Calculations with PBEsol in the unnamed code are used to identify which of 12 films with (110) faces that contain oxygen has an ionisation energy of 4.12 eV, to within 0.10 eV. They are done one candidate at a time.

The table below lists the mean nearest-neighbour distance of every candidate, taken from earlier calculations.

| candidate | crystal structure | film | mean nearest-neighbour distance (Å) |
|---|---|---|---|
| LaBiTe2O(110) | P4/nmm | 8.5 Å | 2.630 |
| MgZn2CuO4(110) | – | 8 Å, Mg at the surface | 1.928 |
| MgZnO2(110) | P4/mmm | 12.7 Å | 2.110 |
| Mg2As2O7(110) | C2/m | 15.3 Å | 1.752 |
| BSbO4(110) | I4_1/amd | 8.9 Å | 1.589 |
| V2Mn2O7(110) | C2/m | 10.0 Å | 1.782 |
| MgO(110) | rock salt | 16.4 Å | 2.068 |
| SnPbO3(110) | Cmcm | 9.3 Å | 2.094 |
| MgVO3(110) | Cmcm | 14.0 Å | 1.792 |
| Ca3CdO4(110) | P4/mmm | 11.9 Å | 2.328 |
| Li2VO2F(110) | C2/m | 7.9 Å | 1.909 |
| ThSiO4(110) | I4_1/amd | 10.1 Å | 1.757 |

Earlier results for films with (110) faces that contain oxygen show that those with a larger mean nearest-neighbour distance mostly have a lower ionisation energy. This guides the choice of the next candidate.

1. We begin with Mg2As2O7(110), which gives 7.61 eV.
2. The value is above the target, which points to a larger mean nearest-neighbour distance. Accordingly, Ca3CdO4(110) (mean nearest-neighbour distance 2.328 Å) is calculated and gives 4.19 eV.

With this value the target of 4.12 eV is met within the tolerance, and this crystal is taken as the one sought.